This search fixes the pressure for which LiGaTe2 (I-42d) reaches a longitudinal speed of sound of 3.229 km/s, give or take 0.020 km/s. Calculations: PET-OMAD-S, UPET 0.3.1. The setup allows runs at 0, 0.5, 1 and 2 GPa and at no other settings.

We begin with 2 GPa, which yields 3.364 km/s.

Since the first run already uses an extreme setting and its value is too high, the search can only move one way. 1 GPa is next and gives 3.240 km/s.

This meets the target of 3.229 km/s, so no further runs are needed.